For HfZn2SnO6 (R3), we search for the biaxial strain in the (0001) plane that gives a strain normal to the plane of -2.0 % within 0.2 %, using PBE in SIESTA 5.4.2. The data set contains runs at -2, -1, +1 and +2 % only.

Starting at +1 %, the calculation gives -1.0 %.

The value so far is too high. Since a crystal that is stretched in a plane usually gets thinner across it, the search moves to +2 %, which gives -1.9 %. The result is close enough to the target, and no further run is needed.